Finding a chosen maximum zone-centre phonon frequency without LO shift in one of the crystals of space group P4mm

Goal: find among 11 crystals of space group P4mm one with a maximum zone-centre phonon frequency without LO shift of 338.0 cm⁻¹ within 20.0 cm⁻¹. Candidates are calculated one after another using PBEsol in the unnamed plane-wave code.

Known mean nearest-neighbour distances from earlier calculations, listed by candidate:

| candidate | mean nearest-neighbour distance (Å) |
|---|---|
| Ni2Pt2SiGe | 2.34 |
| CaTi2PbO6 | 1.99 |
| ZnPdRuPb | 2.70 |
| LiNbO3 | 1.92 |
| HfTi2RuN4 | 2.08 |
| Hf2TaWN2 | 2.23 |
| ZrTaV2Ge2 | 2.60 |
| Zr2TaWN2 | 2.21 |
| TaAl3Rh2 | 2.56 |
| Ti3SiCN3 | 1.99 |
| Ti2TaWN2 | 2.15 |

Guide for this search: among crystals of space group P4mm, those with a larger mean nearest-neighbour distance mostly have a lower maximum zone-centre phonon frequency without LO shift. This comes from earlier results.

The first candidate is HfTi2RuN4. Its maximum zone-centre phonon frequency without LO shift comes out as 635.1 cm⁻¹. Too high. So the next pick has a larger mean nearest-neighbour distance. TaAl3Rh2, with 2.56 Å, gives 387.4 cm⁻¹. Linear estimate from the last two results: mean nearest-neighbour distance of about 2.66 Å. Nearest remaining candidate: ZnPdRuPb, 2.70 Å. Result: 186.4 cm⁻¹. Drawing a straight line through the last two results gives a mean nearest-neighbour distance of about 2.59 Å. ZrTaV2Ge2, at 2.60 Å, is the nearest candidate left. Its result is 327.3 cm⁻¹. This is the crystal that was looked for. The search ends here.